The question was at which strain along [010] under uniaxial stress the mean nearest-neighbour distance of Ge6TeSe5 (C2/m) would be 2.7401 Å, with a tolerance of 0.0009 Å. It was answered by runs with MACE-MPA-0 in MACE. The available settings were limited to -1, -0.5, 0, +0.5 and +1 %, and no runs were made at other values.

Starting at +0.5 %, the calculation returned 2.7479 Å. The result up to this point was too high. Because stretching a crystal usually moves its atoms apart, the setting was changed to 0 %. This gave 2.7430 Å. A straight line through the last two runs reached the target at about −0.30 %. The nearest available setting, −0.5 %, gave 2.7384 Å. The results for the neighbouring settings −0.5 % and 0 % lay on either side of 2.7401 Å, and both were outside the tolerance. The closest was 2.7384 Å, obtained with −0.5 %. Interpolating linearly between the two results gave about −0.32 % for the target.